This search asks at which biaxial strain in the (0001) plane the maximum zone-centre phonon frequency without LO shift of CdHgSeS (P3m1) reaches 280.2 cm⁻¹, within 0.7 cm⁻¹. PBEsol+D3(BJ) calculations in SIESTA 5.4.2 answer it. A run is possible at -2.4, -1.6, -0.8 and 0 %, and at no setting in between or beyond.

We start at 0 % and obtain 271.1 cm⁻¹.
The search opens at the extreme setting, and the result falls short of the target. Settings on one side are all that is left, and the next run, at -1.6 %, yields 280.4 cm⁻¹.
The target, 280.2 cm⁻¹, is reached within the tolerance, and the search stops.